# Which of the gallium-doped crystals has the wanted maximum gap near the Fermi level

Search among 14 gallium-doped crystals for one with a maximum gap near the Fermi level of 1.5 eV, with a tolerance of 0.1 eV. The maximum gap near the Fermi level of each candidate is calculated in turn, with PBEsol in VASP 6.6.1.

From earlier runs, the distance to the site's neighbours of each candidate is as follows.

```
candidate   crystal structure                             defect  mean distance to neighbours (Å)
ZnO                 rock salt         Ga-doped, cell of 32 atoms                            2.040
ZnSe              zinc blende         Ga-doped, cell of 32 atoms                            2.555
GeO2                 P4_2/mnm         Ga-doped, cell of 24 atoms                            1.952
LuNbSi2O8               I-4m2         Ga-doped, cell of 36 atoms                            1.808
SnO2                 P4_2/mnm         Ga-doped, cell of 24 atoms                            2.007
Mg2SiO4                  Imma         Ga-doped, cell of 28 atoms                            2.151
SrSiO3       cubic perovskite         Ga-doped, cell of 40 atoms                            1.964
Al5InN6                    Cm         Ga-doped, cell of 24 atoms                            1.978
ZnCdSnO4                 Imma         Ga-doped, cell of 28 atoms                            2.053
LiInTe2                 I-42d         Ga-doped, cell of 32 atoms                            2.630
GeAsSe                      –  Ga-doped, sheet, cell of 24 atoms                            2.452
Mg2SiSnO6                  R3         Ga-doped, cell of 40 atoms                            1.996
ZnCd2Te3                I-4m2         Ga-doped, cell of 30 atoms                            2.781
Zn2Al3InO8                 Cm         Ga-doped, cell of 28 atoms                            1.913
```

For gallium-doped crystals, past results show a larger distance to the site's neighbours usually together with a smaller maximum gap near the Fermi level. Candidates are picked accordingly. Starting with Ga-doped Al5InN6, the result is 2.4 eV. With the value too high, Ga-doped Mg2SiO4 comes next for its larger distance to the site's neighbours of 2.151 Å, and it gives 3.1 eV. Against expectation, Ga-doped Mg2SiO4 lands further from the target. Clearly distance to the site's neighbours is not the only factor, and the search continues. With the value too high, Ga-doped LiInTe2 comes next for its larger distance to the site's neighbours of 2.630 Å, and it gives 1.5 eV. Found it. This crystal meets the tolerance after three runs.